Which of 9 crystals of space group Pm has an effective hole mass of 0.776 mₑ, within 0.050 mₑ? The effective hole mass is calculated for one candidate at a time, with rev-vdW-DF2 in VASP.

Values of the minimum direct gap from earlier calculations are available for all candidates and are listed below.

| candidate | minimum direct gap (eV) |
|---|---|
| WMoSe3S | 1.2 |
| WSiAs2O8 | 2.2 |
| Ge3SnS4 | 1.2 |
| WSiP2O8 | 1.3 |
| Ge4Te3Se | 0.5 |
| Ge4SeS3 | 1.2 |
| MoSeS | 1.1 |
| WSiSb2O8 | 2.2 |
| Ge6Sn2Se5S3 | 0.8 |

Among crystals of space group Pm, a larger minimum direct gap has mostly been found together with a larger effective hole mass in earlier results. The search makes use of this. We begin with WSiP2O8, which gives 1.214 mₑ. The result exceeds the target. The next candidate therefore has a smaller minimum direct gap: MoSeS (1.1 eV), which gives 0.886 mₑ. The value is above the target, which points to a smaller minimum direct gap. Accordingly, Ge6Sn2Se5S3 (minimum direct gap 0.8 eV) is calculated and gives 0.345 mₑ. The search is therefore concluded without a crystal that meets the target of 0.776 mₑ. On the evidence collected and by the search rule, the minimum direct gap of the wanted crystal should lie between 0.8 eV and 1.1 eV. No candidate that has not yet been computed lies in this range. Of the crystals examined, MoSeS came closest, with 0.886 mₑ.